Target: a transverse strain of 0.80 % ± 0.08 % for InSb (zinc blende). Setting varied: strain along [111] under uniaxial stress. Method: CHGNet 0.3.0+D3(BJ) in the chgnet package. Runs are available only at -1.6, -0.8, +0.8 and +1.6 %.

Run 1 at +0.8 %: −0.42 %. The current value is too low, and a crystal that is stretched in one direction usually shrinks across it. This points to −0.8 % as the next setting. It gives 0.43 %.

From the last two runs, a straight line places the target at roughly −1.50 %, so the nearest available setting, −1.6 %, is run next and gives 0.81 %. This is within the tolerance, and the search ends.